A screen of crystals that contain caesium by band gap

The search covers 8 crystals that contain caesium, looking for a band gap of 5.683 eV with a tolerance of 0.100 eV. Each candidate is calculated separately with RPBE+D3 in PySCF 2.15.1. The crystal structures had been relaxed beforehand with PBEsol. The mean atomic mass of each candidate is already known and listed below.

| candidate | structure | mean atomic mass (u) |
|---|---|---|
| CsBaI2Cl | Pmmm | 112 |
| CsPbI2Cl | Pmmm | 126 |
| CsCl | CsCl type | 84 |
| CsSnI2Cl | Pmmm | 108 |
| CsCl | P6_3/mmc | 84 |
| CsCl | rock salt | 84 |
| CsCl | zinc blende | 84 |
| CsGeI2Cl | Pmmm | 99 |

Within crystals that contain caesium, those with a higher mean atomic mass have mostly shown a smaller band gap in earlier results, and the selection follows this rule. For CsSnI2Cl, the first candidate, the result is 1.621 eV. The value is too low, which points to a lower mean atomic mass. The next candidate, CsCl (CsCl type) at 84 u, gives 5.748 eV. This crystal is the one sought, which ends the search after two runs.